**Searching over the biaxial strain in the (0001) plane for a chosen minimum direct gap of Al2In3P5 (R3m)**

At what biaxial strain in the (0001) plane does Al2In3P5 (R3m) get a minimum direct gap of 1.035 eV, within 0.007 eV? Calculations with PBE in Quantum ESPRESSO 7.5 answer that. As for the grid, it covers -1.2, 0, +1.2 and +2.4 % and nothing in between, since no other settings could be run.

A first run at 0 % yields 1.156 eV. Since the value is too high and a single point gives no direction, I tried -1.2 % next, which gives 1.175 eV. Moving that way didn't help, so the run goes to +2.4 % instead. It gives 1.030 eV. That matches 1.035 eV within tolerance, so the search is done.